## Search among crystals that contain tin for a given longitudinal speed of sound

Which of 8 crystals that contain tin has a longitudinal speed of sound of 6.56 km/s, within 0.07 km/s? The longitudinal speed of sound is calculated for one candidate at a time with GFN1-xTB in tblite. For all candidates the mean atomic mass is available in advance:

```
candidate  structure  mean atomic mass (u)
Si5Sn         Cmc2_1                    43
Si4SnC5         P3m1                    29
Si2GeSn         Fmm2                    62
Si4Ge5Sn        Imm2                    59
Ge4Sn          I-4m2                    82
Si8GeSn          R3m                    42
Si2Ge3Sn          Cm                    65
SiGe2Sn        P-4m2                    73
```

Among crystals that contain tin, a higher mean atomic mass has mostly gone with a lower longitudinal speed of sound in earlier results, and the choice is guided by this.

For Si4Ge5Sn, the first candidate, the longitudinal speed of sound comes out at 5.44 km/s. The result falls short of the target. The next candidate is therefore Si5Sn, whose mean atomic mass is lower at 43 u, and it yields 6.21 km/s. Drawing a straight line through the two latest results gives a mean atomic mass of roughly 36 u. Si8GeSn, with 42 u, is nearest among those remaining and returns 6.53 km/s. With the target of 6.56 km/s met within the tolerance, the search ends here, after three runs, with this crystal.